Finding the biaxial strain in the (001) plane that gives TiMoSi2 (Pmm2) a chosen density

The biaxial strain in the (001) plane is adjusted until the density of TiMoSi2 (Pmm2) lies within 0.007 g/cm³ of 5.960 g/cm³. Each run uses LDA as implemented in VASP 6.6.1. The search is restricted to -1.5, -0.75, 0, +0.75 and +1.5 %, since runs are possible at these settings alone.

A first calculation is made at 0 %. It yields 5.907 g/cm³. The last result was too low. The correction follows from the fact that stretching a crystal usually lowers its density. The next run was made at -1.5 %. This gave 5.963 g/cm³. With this result, the target of 5.960 g/cm³ is met within the tolerance. The search is complete. An interpolation between the runs places the exact value of 5.960 g/cm³ at about -1.420 %.